**Choosing the pressure for a wanted lattice parameter a of ZrHf2MoN4 (P4mm)**

Question: at which pressure does the lattice parameter a of ZrHf2MoN4 (P4mm) reach 3.164 Å, within 0.001 Å? Calculations with r2SCAN in VASP answer it. The only available settings are 0, 2, 4 and 6 GPa.

At 0 GPa, the first run gives 3.179 Å.

The value so far is too high. Since pressure usually shortens the lattice parameters, the next run uses 2 GPa, which gives 3.171 Å.

A straight line through the two latest runs hits the target at about 3.7 GPa. At 4 GPa, the nearest available setting, the result is 3.163 Å.

The target, 3.164 Å, is reached within tolerance, so the search ends here after three runs.